**Which of the crystals of two elements has the wanted electronic permittivity?**

Task: among 12 crystals of two elements, find one with an electronic permittivity of 8.6, within 0.2. Each candidate is calculated separately with PBEsol in VASP.

The table below lists the band gap of every candidate, taken from earlier calculations.

```
candidate         band gap (eV)
B2S3 (P3_121)               2.0
La2Se3 (P-3m1)              1.7
MgC2 (P4_2/mnm)             2.3
SiC (wurtzite)              2.1
CsCl (CsCl type)            5.2
CdF2 (P6_222)               3.7
B6Sb (R-3m)                 2.0
BaCl2 (fluorite)            5.5
CaO2 (I4/mmm)               2.9
KI (rock salt)              3.9
TiO2 (P6_222)               3.4
CO2 (P6_222)                6.2
```

Among crystals of two elements, earlier results show that a larger band gap mostly goes with a lower electronic permittivity. We use this to choose the next candidate.

Starting with CaO2, the result is 3.5. That is too low, so the next candidate should have a smaller band gap: La2Se3, with 1.7 eV. It gives 8.5. The search among the candidates therefore ends with this crystal, whose result lies within the tolerance.